**Matching a target Fermi velocity within crystals of the NiAs type that contain tin**

Using PBEsol in the unnamed code, we calculate the Fermi velocity of 9 crystals of the NiAs type that contain tin one by one until one reaches 10.45 ×10⁵ m/s within 0.30 ×10⁵ m/s.

The table below lists the mean nearest-neighbour distance of every candidate from earlier calculations.

| candidate | mean nearest-neighbour distance (Å) |
|---|---|
| RhSn | 2.664 |
| InSn | 3.059 |
| CoSn | 2.564 |
| SiSn | 2.808 |
| NiSn | 2.550 |
| AuSn | 2.816 |
| IrSn | 2.690 |
| TiSn | 2.782 |
| GeSn | 2.876 |

Earlier work on crystals of the NiAs type that contain tin shows the Fermi velocity mostly rising together with the mean nearest-neighbour distance, so candidates with a larger mean nearest-neighbour distance are expected to have a higher Fermi velocity. For GeSn, the first candidate, we obtain a Fermi velocity of 9.88 ×10⁵ m/s. Since the value lies below the target, we choose a larger mean nearest-neighbour distance and calculate InSn (3.059 Å), which gives 10.41 ×10⁵ m/s. The search therefore ends with this crystal after two runs.